**Selection of a crystal with a prescribed effective electron mass from crystals that contain gallium**

Calculations with r2SCAN in the unnamed plane-wave code are used to find, among 12 crystals that contain gallium, one whose effective electron mass equals 0.44 mₑ within 0.01 mₑ. One candidate is calculated at a time. Values of minimum direct gap from earlier calculations are available for all candidates and are shown here.

```
candidate	minimum direct gap (eV)
YSc8Ga2InN12 (C2/m)	0.9
YSc2Ga2N5 (R-3m)	2.0
AlGaAu2O4 (R-3m)	2.2
AlGa3In2N6 (P31m)	1.7
NaGaSnS4 (I-4)	2.9
MgGa2O4 (Imma)	3.4
Ga2HgS4 (P-42m)	1.7
YSc8AlGa2N12 (C2/m)	0.9
AlGaIn2Se6 (Cm)	1.2
K2GaBO4 (F-43m)	4.2
ScGaSiGeO7 (P1)	4.7
AlGa2Sb2As (P3m1)	0.6
```

The choice of candidate is guided by earlier results for crystals that contain gallium: where the minimum direct gap is larger, the effective electron mass is mostly larger as well.

1. The first calculation, for YSc8AlGa2N12, yields 0.28 mₑ.
2. Too low, so the search moves to a larger minimum direct gap. AlGaAu2O4, with 2.2 eV, gives 0.46 mₑ.
3. A straight line through the last two results puts the target at a minimum direct gap of about 2.1 eV. Of the remaining candidates, YSc2Ga2N5 comes nearest (2.0 eV) and gives 0.43 mₑ.

The search therefore ends with this crystal, having required three runs in total.